What share of P replaced by Bi gives GaP (zinc blende) the gap between filled and empty levels we are after

Our target is a gap between filled and empty levels of 1.14 eV for GaP (zinc blende), within 0.03 eV, and the setting to vary is the share of P replaced by Bi. Each run is an LDA calculation in CP2K. Only certain settings are open to the calculations here, namely 0, 3.7, 6.25 and 12.5 %.

The first run, at 0 %, gives 1.43 eV. The search began at an extreme setting, and the result came out too high. That leaves settings on one side only. Trying 3.7 % next gives 1.25 eV. If the last two results are joined by a straight line, the target lies at about 6.0 %. The nearest setting available, 6.25 %, gives 1.08 eV. The target of 1.14 eV falls in the gap between two neighbouring settings, 3.7 % and 6.25 %, and neither result is within the tolerance. The search therefore stops with 6.25 % as the closest, at 1.08 eV. Drawing a straight line between the two results suggests the target would be met at about 5.4 %.

The table below lists every calculation described above, in the order in which it was carried out.

| share replaced (%) | gap between filled and empty levels (eV) |
|---|---|
| 0 | 1.43 |
| 3.7 | 1.25 |
| 6.25 | 1.08 |